We look for a crystal among 8 crystals of space group Amm2 with a mean nearest-neighbour distance of 2.4274 Å. A deviation of up to 0.0200 Å is accepted. Each candidate is calculated separately with SevenNet 0.13.0 at the SevenNet-l3i5 level. Known values of mean atomic mass for the candidates:

| candidate | mean atomic mass (u) |
|---|---|
| Ba2TiSnO6 | 54 |
| Zr3HfS8 | 59 |
| Ga4Bi3As | 123 |
| KLuSn2O6 | 55 |
| TaNb2P3 | 77 |
| Al4SbP3 | 40 |
| KHf2FeO6 | 55 |
| HfTi4Nb5Si6 | 63 |

We pick candidates using earlier results for crystals of space group Amm2. In that group, mean atomic masses and mean nearest-neighbour distances mostly rise together.

We start with HfTi4Nb5Si6. The result is 2.6185 Å.

Above target. The next choice is Al4SbP3, with a lower mean atomic mass of 40 u. Its result is 2.4192 Å.

The result is close enough to the target. So this crystal is the one we wanted.